We look among 14 crystals that contain calcium for one with an elastic constant C44 of 59.3 GPa, to within 3.0 GPa. Each candidate is calculated separately with PET-OMat-S in UPET.

Earlier calculations give the following values of volume per atom for the candidates:

```
candidate          structure  volume per atom (Å³)
CaBe2CS                 P3m1                  12.9
CaPd               CsCl type                  22.2
CaLi3MnAs3               R-3                  19.8
CaLi3MnP3                R-3                  18.0
CaFeCoP2               I-4m2                  14.4
CaMnF6                 Fm-3m                  17.3
CaRuO3      cubic perovskite                  12.0
CaTa2O6             P4_2/mnm                  12.9
CaCdSn2               P4/mmm                  26.3
CsCaCl3     cubic perovskite                  32.7
CaLiBi                P4/nmm                  26.9
Ca2NiMoO6              Fm-3m                  12.0
CaMg2N2                P-3m1                  13.4
CaSn3             Cu3Au type                  27.2
```

Among crystals that contain calcium, a larger volume per atom has mostly gone with a lower elastic constant C44 in earlier results, and this guides which candidate to try next.

The calculation for CaLi3MnAs3, our first candidate, returns 27.9 GPa. The result falls short, so we pick Ca2NiMoO6, with a smaller volume per atom of 12.0 Å³. Its result is 58.9 GPa. This crystal falls within the tolerance of the target, so the search ends with it.